Our question is at what biaxial strain in the (0001) plane the elastic constant C33 of YGaN2 (P3m1) reaches 196.0 GPa, allowing a tolerance of 3.0 GPa. To answer it, we run calculations with PBEsol in Quantum ESPRESSO 7.5. Only -3, -2, -1 and 0 % are available as settings for the runs, and any answer must be chosen from among them.

The first run is made at 0 % and gives a value of 179.3 GPa. Since the first run sat at the edge of the available settings and its value was too low, all remaining candidates lie on one side. Of these, -2 % comes next, and it gives 217.4 GPa. If we draw a straight line through the two most recent results, it meets the target near -0.9 %. We therefore run at -1 %, the closest available setting, and get 197.8 GPa. That result is close enough to the target, 196.0 GPa, and the search ends after three runs.